Looking for the biaxial strain in the (001) plane that puts the band gap of YNbSi2O8 (I-4) at 2.759 eV to within 0.010 eV, using PBE calculations in SIESTA. The available settings are limited to -3.6, -2.4, -1.2 and 0 %, and the answer must be sought among these.

We started at 0 % and got 2.654 eV.

Since the first run already used an extreme setting and its value was too low, the search can only move one way. -1.2 % is next and gives 2.755 eV.

That matches 2.759 eV within the tolerance. Search finished.